### The thickness of a film with (11-20) faces at which NbN (WC type) reaches a chosen density of states near the Fermi level

The task is to find the thickness of a film with (11-20) faces at which NbN (WC type) has a density of states near the Fermi level of 0.552 states/eV per atom, to within 0.004 states/eV per atom. The density of states near the Fermi level is calculated with PBEsol in SIESTA. Runs are possible at 4.4, 5.9, 7.3 and 8.8 Å and at no other setting.

We start at 4.4 Å. The result is 0.770 states/eV per atom. Next comes 7.3 Å, which gives 0.564 states/eV per atom. It is chosen because the first run, made at the extreme setting, gave a value that was too high, so only settings on the opposite side are left to try.

We are moving the right way but have not arrived yet, so we continue to 8.8 Å. The result is 0.553 states/eV per atom. Since this value lies within the tolerance, no further run is needed.